At which pressure does the density of Cs2SnCl6 (Fm-3m) reach 4.564 g/cm³, within 0.050 g/cm³? We answer this with PET-OMAD-S calculations in UPET. The search is limited to the settings 0, 1.5, 3, 4.5 and 6 GPa.

The search begins at 0 GPa, with a result of 3.581 g/cm³. The value so far is too low. Since pressure raises the density, the search moves to 1.5 GPa, which gives 3.959 g/cm³. A straight line through the last two runs reaches the target at about 3.9 GPa. The nearest available setting is 4.5 GPa, which gives 4.397 g/cm³. A straight line through the two latest results meets the target near 5.6 GPa, so the next run uses 6 GPa and returns 4.554 g/cm³. This value falls within the tolerance, and the search concludes.